The question here is at which strain along [001] under uniaxial stress the uniaxial stress of RbKHgO2 (I4mm) reaches 1.152 GPa, within 0.100 GPa. Calculations with PBE in CP2K 2026.2 answer it. Since the calculations can only be done at -2.4, -1.2, +1.2 and +2.4 %, the question really comes down to which of these settings gets closest.

The first run, at -2.4 %, gives -1.619 GPa.

The current result is too low, and more stretching needs more tensile stress. Putting those two together, the next setting to try was -1.2 %. It gave -0.770 GPa.

Drawing a straight line through the last two results puts the target at roughly +1.5 %. The closest setting I could use is +1.2 %, and it gives 0.647 GPa.

A straight line through the last two runs reaches the target at about +2.1 %. The nearest setting available is +2.4 %, which gives 1.168 GPa.

That is within the tolerance, so the search stops here.

Here are the same runs again as a table, in the order they were done.

| strain (%) | uniaxial stress (GPa) |
|---|---|
| -2.4 | -1.619 |
| -1.2 | -0.770 |
| 1.2 | 0.647 |
| 2.4 | 1.168 |